# Target density of AlPt3 (Cu3Au type): search over biaxial strain in the (111) plane

The biaxial strain in the (111) plane at which the density of AlPt3 (Cu3Au type) comes to 17.609 g/cm³, within 0.040 g/cm³, is sought. Calculations were performed with PET-MAD-S 1.6 in UPET 0.3.1. No settings other than -2, -1, 0, +1 and +2 % were considered in the calculations.

The first run, at 0 %, gives 17.174 g/cm³. The next run used -1 %, which gave 17.387 g/cm³. This setting was chosen on the side indicated by physics, since stretching a crystal usually lowers its density and the preceding value was too low. A linear estimate through the last two results gives about -2.0 %. The closest available setting, -2 %, is used next and yields 17.599 g/cm³. This value lies within the tolerance, so the search was concluded after three runs.